The question is at which biaxial strain in its plane the minimum direct gap of GeSnSe2 (single layer) reaches 1.172 eV, within 0.007 eV. Calculations with LDA in FLEUR are used to answer it. All calculations start from structures that had been relaxed with rev-vdW-DF2. Runs can be carried out at 0, +1.2, +2.4 and +3.6 %, and at no other setting.

The search begins at 0 %, which yields 1.158 eV. The opening run, at an outermost setting, returned a value below the target. All remaining candidates lie on one side of it. The search continues with +2.4 %, which gives 1.222 eV. With the target between the values at 0 % and +2.4 %, the search moves to +1.2 %. This run gives 1.193 eV. The settings 0 % and +1.2 % are neighbours, and their results enclose the target of 1.172 eV. Both fall outside the tolerance. Of the two, 0 % is closer, with 1.158 eV. The target would be reached at about +0.5 % on a straight line between them.

Table 1 gathers the runs described in this section. Each row corresponds to one run, in the order performed.

```
strain (%)  minimum direct gap (eV)
0                             1.158
2.4                           1.222
1.2                           1.193
```